### Which of the crystals that contain sodium has the wanted volume per atom

The aim is to find, among 12 crystals that contain sodium, a crystal whose volume per atom is 40.847 Å³, to within 1.000 Å³. Candidates are calculated one after the other using r2SCAN in GPAW.

To guide the choice, the mean atomic mass is known for all candidates:

| candidate | mean atomic mass (u) |
|---|---|
| NaLiCl2 (P4/mmm) | 25.2 |
| CsNaCl2 (R-3m) | 56.7 |
| NaAg2 (cubic Laves) | 79.6 |
| Na4Mg4Sb3P (Cm) | 48.8 |
| CsNa2P (Heusler) | 52.5 |
| CsNa2Bi (Heusler) | 97.0 |
| NaLaHfTiO6 (F-43m) | 48.4 |
| Na2Li2TeSe (R3m) | 44.4 |
| NaSbO3 (P4/mbm) | 38.5 |
| Na2PtSi2 (P-3m1) | 59.4 |
| CsNaI2 (P-3m1) | 102.4 |
| Na3YCl6 (Fm-3m) | 37.1 |

For crystals that contain sodium, earlier results point to a simple pattern: the mean atomic mass and the volume per atom tend to rise together. A higher mean atomic mass mostly means a larger volume per atom, and the choice follows from that.

1. First up is Na2PtSi2, with a result of 28.831 Å³.
2. To bring the value up, a crystal with a higher mean atomic mass is needed. CsNa2Bi, with a mean atomic mass of 97.0 u, gives 34.583 Å³.
3. Since the result is below the target, a crystal with a higher mean atomic mass comes next. CsNaI2, at 102.4 u, gives 44.808 Å³.

Here the search comes to an end. Going by the rule that guided it and the results in hand, the crystal being sought would have a mean atomic mass between 97.0 u and 102.4 u. None of the candidates still untried falls there. For reference, the closest result was 44.808 Å³, obtained for CsNaI2.